The task is to set the biaxial strain in the (0001) plane so that the volume per atom of Ga3NO3 (P6_3/m) is 13.01 Å³, give or take 0.01 Å³. We use PET-OMAD-S calculations in UPET 0.3.1. Only the following settings are possible for the runs: -0.5, 0, +0.5 and +1 %.

At 0 %, the first run gives 13.10 Å³.
The value so far is too high. We know that stretching a crystal usually gives it more volume. So the next run used −0.5 %. It gave 13.01 Å³.
So the target of 13.01 Å³ is met within the tolerance. It took two runs.